We determine the pressure at which the mean nearest-neighbour distance of NbRu (P4/mmm) reaches 2.713 Å within 0.002 Å, using PBEsol calculations in Quantum ESPRESSO. Within this study, simulations are restricted to 0, 3, 6 and 12 GPa.

A first calculation at 6 GPa returns 2.704 Å.

Because pressure usually brings the atoms closer together, a result that is too low points to 3 GPa as the next setting. This run gives 2.714 Å.

This lies within the tolerance of the target, so the search ends after two runs.